This search covers 8 crystals of space group P-4m2. The goal is a longitudinal speed of sound of 6.29 km/s, within 0.07 km/s. Candidates are calculated one at a time with MACE-MPA-0 in MACE 0.3.16.

For each candidate, the mean nearest-neighbour distance is already known from previous calculations. The table collects them.

| candidate | mean nearest-neighbour distance (Å) |
|---|---|
| FeCo4Ni3 | 2.49 |
| NbSiC2 | 1.94 |
| FePd3Pt4 | 2.74 |
| In2SbP | 2.68 |
| AlInB2N4 | 1.74 |
| Ga3BP2N2 | 2.01 |
| Al2SbP | 2.48 |
| Ga2SbP | 2.48 |

Earlier data on crystals of space group P-4m2 help here. In these, the longitudinal speed of sound is mostly lower where the mean nearest-neighbour distance is larger. This tells us which candidate to try. The first candidate is FeCo4Ni3. Its longitudinal speed of sound comes out as 6.16 km/s. Too low. We move to a smaller mean nearest-neighbour distance and choose Al2SbP (2.48 Å). The result is 5.83 km/s. Against the rule of thumb, Al2SbP moved the result away from the target. So the mean nearest-neighbour distance does not explain everything. The search continues. We are below the target. Next is Ga3BP2N2, with a smaller mean nearest-neighbour distance of 2.01 Å. Its result is 5.90 km/s. The result is below the target. The next candidate should have a smaller mean nearest-neighbour distance. We take NbSiC2, whose mean nearest-neighbour distance is 1.94 Å. It gives 6.28 km/s. This crystal meets the tolerance. The search ends after four runs.